The question was which strain along [0001] under uniaxial stress brings the volume per atom of Al3SbAs2 (P3m1) to 24.549 Å³, give or take 0.020 Å³. I answered it with r2SCAN+D3(BJ) runs in GPAW 26.7.0. The calculations can only be done at -1.5, -0.75, 0, +0.75 and +1.5 %, so those are the values to pick from.

The starting point was 0 %, which gave 24.669 Å³.

The value is too high. From physics, stretching a crystal usually gives it more volume. So the next run uses -0.75 %. The result is 24.562 Å³. This lies within the tolerance of the target. The search took two runs.